Search among 10 crystals of space group P3m1 that contain sulfur for a minimum direct gap of 0.7 eV, within 0.1 eV. Method: revPBE in GPAW 26.7.0, one candidate per run. The crystal structures were relaxed beforehand with PBEsol. Known mean atomic mass for all candidates:

<table>
<tr><th>candidate</th><th>mean atomic mass (u)</th></tr>
<tr><td>ZnHgS2</td><td>83</td></tr>
<tr><td>MgZnHgS3</td><td>64</td></tr>
<tr><td>Zn4SeS3</td><td>55</td></tr>
<tr><td>MgZn2S3</td><td>42</td></tr>
<tr><td>MgZn2HgS4</td><td>60</td></tr>
<tr><td>Mg3TeSeS</td><td>52</td></tr>
<tr><td>CdZnS2</td><td>60</td></tr>
<tr><td>ZnCdSeS</td><td>72</td></tr>
<tr><td>MgZn2CdS4</td><td>49</td></tr>
<tr><td>Zn3TeSeS</td><td>72</td></tr>
</table>

The choice relies on earlier results for crystals of space group P3m1 that contain sulfur: where the mean atomic mass is higher, the minimum direct gap is mostly smaller. MgZnHgS3 is calculated first: 1.0 eV. Above target. ZnCdSeS, whose mean atomic mass is higher at 72 u, gives 0.7 eV. With a target of 0.7 eV, this crystal meets the criterion, and no further crystals are needed.